On the share of Sc replaced by Ga required for a target volume per atom in Sc3AlN4 (C2/m)

The question addressed here is at which share of Sc replaced by Ga the volume per atom of Sc3AlN4 (C2/m) equals 10.1 Å³ to within 0.1 Å³. Calculations with SevenNet-l3i5 in SevenNet 0.13.0 are used to answer it. The available runs are restricted to the settings 0, 33.3, 66.7 and 100 %.

The initial run is made at 0 % and gives 10.9 Å³. Because the initial run was made at the extreme setting and its value was too high, the search could continue in one direction only. At 33.3 % the value is 10.5 Å³. Drawing a straight line through the two most recent results gives about 67 % for the target. The run at 66.7 %, the nearest available setting, gives 9.9 Å³. Neither 33.3 % nor 66.7 %, which are neighbours among the available settings, gives a result within the tolerance, although the target of 10.1 Å³ lies between them. The nearest is 66.7 % with 9.9 Å³. Interpolating linearly, the target would be reached at about 56 %.